The maximum gap near the Fermi level of YTaO4 (P2/c) as a function of share of O replaced by Se

We search for the share of O replaced by Se that brings the maximum gap near the Fermi level of YTaO4 (P2/c) to 3.21 eV within 0.02 eV, using PBEsol in SIESTA. We take the crystal structures as relaxed with HSE06 and do not relax them again. Runs are available at 0, 3.12, 6.25 and 12.5 % and at no other setting.

At 0 %, the first calculation yields 4.02 eV. With the first run at an end setting already too high, the search continues in the one direction left open. It tries 3.12 % and obtains 3.22 eV. The run at 3.12 % gives 3.22 eV, which meets the target of 3.21 eV. The search takes two runs.